Which of these 12 crystals that contain cadmium has a Debye temperature of 322.4 K, within 7.0 K? We find out by calculating Debye temperature for one candidate after another with PET-OMat-S in UPET 0.3.1.

Let's start from what we have: the mean nearest-neighbour distance of every candidate, known from earlier calculations.

\begin{tabular}{lrr}
\hline
candidate & structure & mean nearest-neighbour distance (Å) \\
\hline
CdHgTeSe & Pmm2 & 2.757 \\
CdCuGe2P4 & I-4 & 2.347 \\
CdSnTeSe & P3m1 & 2.812 \\
CsRbCd2Br6 & Fm-3m & 3.034 \\
CdCu3O4 & Pm-3m & 2.211 \\
Cd3SeS2 & I-4m2 & 2.595 \\
HgCdSe2 & P3m1 & 2.698 \\
Sr2MgCd3Bi2Sb2 & Cm & 3.044 \\
CdSn3O4 & Pm-3m & 2.519 \\
Zn2Cd3Te2Se2S & Cm & 2.570 \\
Cd2Ge2As3P & C2 & 2.471 \\
V2Cd2O7 & C2/m & 1.837 \\
\hline
\end{tabular}

So to pick the next candidate, we lean on what earlier results show for crystals that contain cadmium: those with a larger mean nearest-neighbour distance mostly have a lower Debye temperature.

1. Our first calculation is for Sr2MgCd3Bi2Sb2, and it gives 163.0 K.
2. Too low. Next is CdCuGe2P4, whose mean nearest-neighbour distance is smaller at 2.347 Å, and it gives 317.8 K.

So this is the crystal we were looking for.